# Locating the biaxial strain in the (0001) plane at which KNbO3 (R3m) attains a prescribed density

We ask what biaxial strain in the (0001) plane brings the density of KNbO3 (R3m) to 4.531 g/cm³, allowing a deviation of 0.010 g/cm³. The answer is sought through calculations with PBE in VASP 6.6.1. At our disposal are runs at the settings -1, 0, +1 and +2 % and at no others, and it is within this set that the answer has to be found.

A first calculation at 0 % yields 4.460 g/cm³. It is known that stretching a crystal usually lowers its density. With the current value too low, this fixes the side on which the search must continue, and the run with -1 % returned 4.528 g/cm³. The result falls within the tolerance of the target, and the search is complete after two runs.